Using PET-OMat-S in UPET, we searched for the share of Si replaced by Pb giving a volume per atom of 27.9 Å³ for SiSn (Cm), to within 0.6 Å³. Only the settings 0, 25, 50, 75 and 100 % were accessible to the calculations.

A first run at 50 % gave 33.7 Å³. The value was above the target, and the direction was not yet known, so we tried 25 % next. This gave 30.8 Å³.

The change was in the right direction but too small, so we went on to 0 %, which gave 27.7 Å³. This met the target of 27.9 Å³ within the tolerance after three runs in total.